The formation energy of 8 crystals that contain copper is calculated one by one with LDA in the unnamed code until one comes within 0.0200 eV/atom of -0.4235 eV/atom.

The following table lists the mean nearest-neighbour distance of each candidate, taken from earlier calculations.

| candidate | mean nearest-neighbour distance (Å) |
|---|---|
| Cu2Ag2PF (P4mm) | 2.232 |
| La2GaNi8Cu (P-6m2) | 2.466 |
| Ti2Cu3Mo (P3m1) | 2.586 |
| Sr2Cu3Cl2O4 (I4/mmm) | 2.214 |
| NiCu2Hg (P4/mmm) | 2.597 |
| V2CuSe4 (spinel) | 2.342 |
| Al2CoCu (P4/mmm) | 2.451 |
| Cu3AuSn4 (C2) | 2.561 |

Among crystals that contain copper, a larger mean nearest-neighbour distance has mostly gone with a higher formation energy in earlier results, and the search uses this as a guide.

Ti2Cu3Mo is calculated first. Its formation energy is 0.1484 eV/atom. The result lies above the target. The next candidate therefore has a smaller mean nearest-neighbour distance: La2GaNi8Cu, at 2.466 Å, which gives -0.3428 eV/atom. The last two results, joined by a straight line, point to a mean nearest-neighbour distance of about 2.446 Å. Running Al2CoCu (2.451 Å), the nearest remaining, gives -0.4615 eV/atom. The search stops without a match. Based on the values obtained so far, a suitable crystal would need a mean nearest-neighbour distance from 2.451 Å to 2.466 Å, and no remaining candidate has one in that range. Of the crystals computed, Al2CoCu came nearest, with -0.4615 eV/atom.